Here the goal is a density of states near the Fermi level of 0.232 states/eV per atom, to within 0.040 states/eV per atom, and the candidates are 8 crystals that contain niobium. Using r2SCAN+D3(BJ) in VASP, we calculate them one at a time.

The volume per atom of every candidate is known from previous calculations. Here they are:

| candidate | structure | volume per atom (Å³) |
|---|---|---|
| NbGaTe2Se2 | P-6m2 | 23.951 |
| NbWTe2Se2 | P3m1 | 23.763 |
| NbAsS4 | Cm | 20.905 |
| NbBSe | R-3m | 14.951 |
| NbSnS4 | P-3m1 | 21.054 |
| Nb2PdSe3S3 | Cm | 20.526 |
| NbSnSe2S2 | P3m1 | 22.270 |
| NbTlTe2Se2 | P-6m2 | 25.726 |

For crystals that contain niobium, earlier results show that volume per atom and density of states near the Fermi level tend to rise together: a larger volume per atom mostly means a higher density of states near the Fermi level. We use this to pick the next candidate. We start with NbGaTe2Se2, which comes out at 1.096 states/eV per atom. The value lies above the target. A crystal with a smaller volume per atom should help, so NbBSe (14.951 Å³) is next, giving 0.219 states/eV per atom. The answer is NbBSe, at 0.219 states/eV per atom, found in two runs.